**A wanted maximum zone-centre phonon frequency without LO shift for BP (wurtzite), reached by changing the biaxial strain in the (11-20) plane**

At which biaxial strain in the (11-20) plane does the maximum zone-centre phonon frequency without LO shift of BP (wurtzite) come to 833 cm⁻¹? The tolerance is 1 cm⁻¹. Runs are done with HSE06 in the unnamed code. Calculations can be done for 0, +0.75, +1.5 and +2.25 % and for no other settings.

Run 1, at 0 %: 839 cm⁻¹.
An extreme setting was used for the first run. The value it gave was too high. The search can only move one way from there. +1.5 % came next. It gave 828 cm⁻¹.
A straight line through the last two runs reaches the target at about +0.82 %. The nearest available setting is +0.75 %. It gives 833 cm⁻¹.
This lies within the tolerance. The search ends.